This section follows a search for the strain along [11-20] under uniaxial stress at which the volume per atom of HfBe2 (P6/mmm) equals 13.227 Å³ within 0.010 Å³, using r2SCAN in VASP 6.6.1. We cannot choose the setting freely, because runs are possible only at 0, +0.75, +1.5 and +2.25 %.

At +0.75 %, the starting point, the result is 13.098 Å³. As stretching a crystal usually gives it more volume, and the present value is too low, the search moves towards +1.5 %. With this setting we obtain 13.162 Å³. From a straight line through the two latest points, the target should lie near +2.26 %. The closest setting available, +2.25 %, yields 13.226 Å³. This is within the tolerance of the target, so the search ends here.

The runs described above are listed in the next table in the order in which they were made.

| strain (%) | volume per atom (Å³) |
|---|---|
| 0.75 | 13.098 |
| 1.5 | 13.162 |
| 2.25 | 13.226 |